Picking a crystal by band gap among crystals that contain lutetium

Here's a search through 11 crystals that contain lutetium for a band gap of 1.25 eV (tolerance 0.08 eV). Each band gap is an r2SCAN calculation in the unnamed plane-wave code, done one candidate at a time. These are the candidates, along with their mean atomic mass, which is already known:

| candidate | structure | mean atomic mass (u) |
|---|---|---|
| LuC | Imm2 | 93.5 |
| LuRu2Si2 | I4/mmm | 86.7 |
| LuAgTe2 | R-3m | 134.5 |
| LuAsO4 | I4_1/amd | 52.3 |
| LuPd | CsCl type | 140.7 |
| LuAlN2 | R-3m | 57.5 |
| LuN | rock salt | 94.5 |
| LuBi | rock salt | 192.0 |
| LuCuSe2 | R-3m | 99.1 |
| LuBi2ClO4 | P4/mmm | 86.5 |
| LuGaN2 | R-3m | 68.2 |

What helps here is that, in earlier results for crystals that contain lutetium, a higher mean atomic mass has mostly come with a smaller band gap. So the mean atomic mass can guide which one to check. The first calculation is for LuAsO4. It gives 4.72 eV. That's above the target. Next is LuPd, whose mean atomic mass is higher at 140.7 u, and it gives 0.00 eV. Since the result is below the target, I picked a crystal with a lower mean atomic mass, LuCuSe2 with 99.1 u, and got 1.28 eV. This one meets the target of 1.25 eV, so the search ends here after three runs.